Candidates for a given band gap among crystals that contain phosphorus

The question addressed is which of 10 crystals that contain phosphorus has a band gap of 0.7 eV, within 0.1 eV. The band gap is calculated one candidate at a time with vdW-DF2 in SIESTA. Relaxation of the crystal structures was carried out earlier with PBE. The mean atomic mass of each candidate is already known and is listed below.

```
candidate	structure	mean atomic mass (u)
Al2GaBP4	Pm	32.30
SrZnPF	P4/nmm	50.74
B2PN	R3m	16.65
Al5As3P2	R3m	42.16
Ti2PBr	P-6m2	51.65
Ga2PN	P3m1	46.11
LiPS3	C2/m	26.82
Ga5As2P3	R3m	59.14
Zn3P2O8	C2/c	29.70
TaNbP2	P-6m2	83.95
```

In choosing candidates, use is made of earlier results for crystals that contain phosphorus, in which a smaller band gap was mostly found where the mean atomic mass was higher.

A first calculation was made for Al5As3P2, giving 1.7 eV.

The last result lies above the target, which points to a crystal with a higher mean atomic mass. Ga5As2P3, at 59.14 u, produces 0.7 eV.

The result matches the target, 0.7 eV, and this crystal is accepted. The search is completed after two runs.